## Finding the pressure that gives ZnPb2TeS2 (I4mm) the wanted mean nearest-neighbour distance

Which pressure gives ZnPb2TeS2 (I4mm) a mean nearest-neighbour distance of 2.6797 Å, within 0.0040 Å? Calculations with PBE in VASP 6.6.1 will tell us. Before guessing, remember that the setting can only be 0, 1.5, 3, 4.5 and 6 GPa, because those are the runs we are able to do.

At 0 GPa, the first calculation comes out at 2.7420 Å.

Here is the reasoning. The value is too high, and pressure usually brings the atoms closer together. Following that, we pick 3 GPa and get 2.6951 Å.

A straight line through the last two runs hits the target at about 4.0 GPa. The nearest available setting is 4.5 GPa, and there we get 2.6770 Å.

Here the result is inside the tolerance, and the search is done after three runs.